The question is at which biaxial strain in the (0001) plane the band gap of KNbO3 (R3m) reaches 2.669 eV, within 0.010 eV. Calculations with r2SCAN in the unnamed code answer it. Runs are available only at -2, -1, 0, +1 and +2 %.

At 0 %, the first run gives 2.744 eV. This is above the target. A second run at +1 % is needed to see the trend. It gives 2.819 eV. A linear estimate from the last two runs puts the target near −1.0 %. The closest setting is −1 %, which gives 2.675 eV. No further runs are needed. The tolerance is met.

All runs are listed below in the order they were made.

```
strain (%)  band gap (eV)
0                   2.744
1                   2.819
−1                  2.675
```